At which pressure does the mean nearest-neighbour distance of AlBSbN (Pmm2) reach 1.881 Å, within 0.002 Å? Calculations with PET-MAD-S 1.6 in UPET 0.3.1 answer this. Runs are possible only at 0, 3, 6, 9 and 12 GPa.

Start at 0 GPa. The result is 1.893 Å. The result is too high. Recall that pressure usually brings the atoms closer together. We therefore try 6 GPa and get 1.869 Å. From the last two runs, a straight line puts the target at about 3.0 GPa. The nearest setting is 3 GPa. There we get 1.880 Å. The value lies within the tolerance, so we stop.